This section searches for the biaxial strain in the (0001) plane that brings the density of SiC (P6_3mc) to 3.17 g/cm³, within 0.01 g/cm³. All runs use MEAM in LAMMPS 22 Jul 2025. We can only run the calculations at 0, +0.75, +1.5 and +2.25 %.

The search starts at 0 %, where the result is 3.22 g/cm³. The current value is too high, and stretching a crystal usually lowers its density. The next setting is therefore +1.5 %. It returns 3.13 g/cm³. From a linear estimate based on the last two runs, we expect the target near +0.83 %. We run at +0.75 %, the closest available setting, and obtain 3.17 g/cm³. This meets the target of 3.17 g/cm³ within the tolerance, and the search finishes after three runs.

To keep track of the steps, the table below sets out every run in the order in which it happens.

| strain (%) | density (g/cm³) |
|---|---|
| 0 | 3.22 |
| 1.5 | 3.13 |
| 0.75 | 3.17 |